We next determine the pressure that gives KCl (rock salt) a maximum zone-centre phonon frequency without LO shift of 170.03 cm⁻¹, within 4.00 cm⁻¹, through a series of PBEsol calculations in Quantum ESPRESSO 7.5. Runs are available at 0, 2, 4 and 8 GPa and at no other settings.

Beginning at 4 GPa, we find 194.66 cm⁻¹. Since the result is too high and one run alone does not show the direction, a second run followed at 8 GPa. It yields 229.46 cm⁻¹. The linear estimate based on the last two runs is about 1.2 GPa. Running at 2 GPa, the nearest setting on offer, gives 171.78 cm⁻¹. This meets the target of 170.03 cm⁻¹ within the tolerance, which concludes the search.